Using PET-OMAD-S in UPET, we search for the biaxial strain in the (001) plane at which the volume per atom of Nb2SbAsO10 (Pm) equals 13.425 Å³ within 0.040 Å³. Runs are possible only at 0, +1.2, +2.4 and +3.6 %.

Run 1 at 0 % gives 13.196 Å³.

The value so far is too low. Since stretching a crystal usually gives it more volume, the next run used +2.4 %, which gave 13.680 Å³.

By a straight line through the last two points, the target lies near +1.1 %. At +1.2 %, the closest available, the result is 13.440 Å³.

The result meets the target of 13.425 Å³ within tolerance, and the search is complete.